Question: which of 12 crystals of space group Cm that contain sulfur has a Debye temperature of 177.5 K, within 3.0 K? Debye temperature was calculated one candidate at a time with PET-OMAD-S in UPET. Earlier calculations give the following mean nearest-neighbour distances for the candidates:

```
candidate      mean nearest-neighbour distance (Å)
Na2ZnSnSe3S                                   2.54
Sn5Pb5Te4S6                                   2.88
Cd4TeSe2S                                     2.60
TiSn3TeSe3S4                                  2.56
Cu2HgPbSeS3                                   2.36
Cu2HgSiTeSeS2                                 2.31
Cu2HgGeTeSeS2                                 2.37
ZnCd4Se4S                                     2.52
TaNbSbPS2                                     2.48
Cu2HgSnTeSeS2                                 2.39
Cd4Te3S                                       2.67
AlGa3Te2S4                                    2.34
```

Earlier results for crystals of space group Cm that contain sulfur show that those with a larger mean nearest-neighbour distance mostly have a lower Debye temperature. That guides the choice here.

ZnCd4Se4S first: 201.3 K.

The result is too high. Cd4TeSe2S, whose mean nearest-neighbour distance is 2.60 Å and so larger, gives 178.7 K.

This crystal meets the target within the tolerance. Total: two runs.